Among 13 crystals that contain sodium, we search for one whose band gap is 1.655 eV within 0.100 eV. The candidates are calculated one by one with LDA, using the unnamed plane-wave code. For each candidate, the mean nearest-neighbour distance from earlier calculations is listed here.

| candidate | mean nearest-neighbour distance (Å) |
|---|---|
| NaLaZr2O6 (Amm2) | 2.1081 |
| Na2Ga3 (I4/mmm) | 2.6898 |
| Na2TaNbO6 (P4/mmm) | 2.1170 |
| BaNaTiBiO6 (F-43m) | 2.1260 |
| Na2PdC2 (P-3m1) | 1.9203 |
| Na3InO2 (Pmmm) | 2.2166 |
| NaNbO3 (R3c) | 1.9795 |
| K3NaGa6 (I4mm) | 2.7824 |
| Na2Li2TaNb3O12 (R3) | 1.9509 |
| NaLiTa2O6 (R3) | 1.9674 |
| Na2Li2Ta3NbO12 (R3) | 1.9629 |
| KNaGa3 (I4/mmm) | 2.7619 |
| Na2MgZn (P6_3/mmc) | 2.9211 |

In crystals that contain sodium, as earlier results show, the band gap mostly decreases as the mean nearest-neighbour distance becomes larger. This served as our guide in the search.

The search begins with NaLiTa2O6. Its band gap is 3.458 eV. The result is above the target. We therefore pick Na3InO2, whose mean nearest-neighbour distance is larger at 2.2166 Å, and obtain 0.000 eV. A linear estimate from the last two results gives a mean nearest-neighbour distance of about 2.0973 Å. The closest remaining candidate is NaLaZr2O6, at 2.1081 Å. It gives 3.373 eV. A straight-line estimate through the latest two results gives a mean nearest-neighbour distance of about 2.1634 Å. Of the candidates not yet calculated, BaNaTiBiO6 lies nearest, at 2.1260 Å, and yields 0.995 eV. To bring the value up, we take Na2TaNbO6, which has a smaller mean nearest-neighbour distance (2.1170 Å). This gives 1.705 eV. This crystal is the one the search was after. Finding it took five runs in total.